The task is to find which of 11 crystals that contain carbon has a minimum direct gap of 2.3 eV, within 0.1 eV. The minimum direct gap is calculated for one candidate at a time with PBE in SIESTA 5.4.2. Geometries were taken from a prior relaxation with PBEsol.

The candidates and their known mean atomic mass are listed below.

| candidate | mean atomic mass (u) |
|---|---|
| Al5C3N (P6_3mc) | 21 |
| SiC (wurtzite) | 20 |
| HfSi6C7 (R3m) | 31 |
| Li4PC2N3 (Amm2) | 12 |
| HfSiC2 (Cm) | 58 |
| Si5CN8 (I-4) | 19 |
| HfSi3C4 (P-4m2) | 39 |
| TiSi6C7 (R3m) | 21 |
| ZrC (R3m) | 52 |
| BaP2C (R-3m) | 53 |
| Al6SeC3S2 (P31m) | 28 |

For crystals that contain carbon, earlier results indicate that the minimum direct gap is mostly smaller where the mean atomic mass is higher. This trend is used to select the next candidate. The search begins with BaP2C, which gives 0.7 eV. With the value too low, the next choice is HfSi6C7, whose mean atomic mass of 31 u is lower. The calculation gives 1.2 eV. Since the value falls short of the target, the search moves to a lower mean atomic mass and takes Li4PC2N3 (12 u). Its result is 2.3 eV. This meets the target within the tolerance, and the crystal sought is thus identified.